This section finds the biaxial strain in the (11-20) plane giving BP (wurtzite) a maximum zone-centre phonon frequency without LO shift of 777.4 cm⁻¹, within 0.9 cm⁻¹, using PET-OMAD-S calculations in UPET. The permitted settings are 0, +0.75, +1.5 and +2.25 %. No other values can be requested.

At 0 %, the first calculation yields 789.5 cm⁻¹. +0.75 % is run second. The first run used an extreme setting and gave too high a value, which leaves only settings on one side. The value for +0.75 % is 782.9 cm⁻¹. A straight line through the last two runs reaches the target at about +1.37 %. The nearest available setting is +1.5 %, which gives 777.2 cm⁻¹. With 777.2 cm⁻¹ at +1.5 %, the target of 777.4 cm⁻¹ is met after three runs.

The following table lists every run described above, in order of execution.

\begin{tabular}{lr}
\hline
strain (\%) & max. phonon at Γ, no LO shift (cm⁻¹) \\
\hline
0 & 789.5 \\
0.75 & 782.9 \\
1.5 & 777.2 \\
\hline
\end{tabular}